Among 12 crystals that contain tin, the question is which has a band gap of 1.735 eV, within 0.100 eV. To answer it, candidates are calculated in turn with HSE06@PBE in GPAW. All structures were first relaxed with LDA. Only then were the listed properties calculated, with a different method.

The following table gives the known mean atomic mass of every candidate.

```json
[
  {"candidate": "SnO2 (P4_2/mnm)", "mean atomic mass (u)": 50},
  {"candidate": "HfSnN2 (Ima2)", "mean atomic mass (u)": 81},
  {"candidate": "SrSnO3 (cubic perovskite)", "mean atomic mass (u)": 51},
  {"candidate": "ZnSnP2 (Pmn2_1)", "mean atomic mass (u)": 62},
  {"candidate": "SnO2 (rutile)", "mean atomic mass (u)": 50},
  {"candidate": "Ca4HfSn3O12 (P-1)", "mean atomic mass (u)": 44},
  {"candidate": "Si3SnC4 (P-43m)", "mean atomic mass (u)": 31},
  {"candidate": "WSnO5 (Pmn2_1)", "mean atomic mass (u)": 55},
  {"candidate": "Be2SiSnN4 (I-4)", "mean atomic mass (u)": 28},
  {"candidate": "SrSnS2 (P2_1/c)", "mean atomic mass (u)": 68},
  {"candidate": "Ba3Sn2As4 (P2_1/c)", "mean atomic mass (u)": 105},
  {"candidate": "HfGeSn2O8 (Cmm2)", "mean atomic mass (u)": 51}
]
```

Earlier data on crystals that contain tin show a tendency that helps here. Those with a higher mean atomic mass mostly have a smaller band gap, and the next candidate is chosen accordingly. The first candidate is SnO2 (rutile), with a band gap of 3.008 eV. The value is too high. A higher mean atomic mass should help, so SrSnS2 (68 u) is next. Its result is 1.679 eV. The search ends with this crystal, after two runs.